Which of 9 crystals that contain antimony has a density of 4.6 g/cm³, within 0.1 g/cm³? To find out, I calculated the density with PET-OMat-S in UPET 0.3.1 for one candidate after another. For all candidates the mean atomic mass was known beforehand, as listed here.

| candidate | structure | mean atomic mass (u) |
|---|---|---|
| NiSbTe4 | P2/m | 115.14 |
| Ga5InSb5As | Pmm2 | 95.60 |
| BiSbTe2O2 | Cmmm | 102.99 |
| Ti3Sn2Sb2 | C2/m | 89.22 |
| In3Sb2As | I-4m2 | 110.48 |
| Ga3SbP4 | I-42m | 56.85 |
| Ga2In2SbAs3 | P3m1 | 89.45 |
| MnSnSb2O8 | C2/m | 45.43 |
| CeZnSbO | P4/nmm | 85.81 |

Among crystals that contain antimony, the earlier calculations mostly pair a higher mean atomic mass with a higher density. I applied this rule only to crystals that contain antimony when choosing the next candidate.

The first candidate was NiSbTe4. Its density came out as 7.0 g/cm³.

Too high. I picked Ga3SbP4 next, with a lower mean atomic mass of 56.85 u, and obtained 4.0 g/cm³.

Too low. I picked CeZnSbO next, with a higher mean atomic mass of 85.81 u, and obtained 6.9 g/cm³.

The search ended with no crystal found. From the rule I followed and the values collected so far, I expected the mean atomic mass of the wanted crystal to fall between 56.85 u and 85.81 u. No candidate left untried has a mean atomic mass in that interval. Of the crystals I did compute, Ga3SbP4 came closest, with 4.0 g/cm³.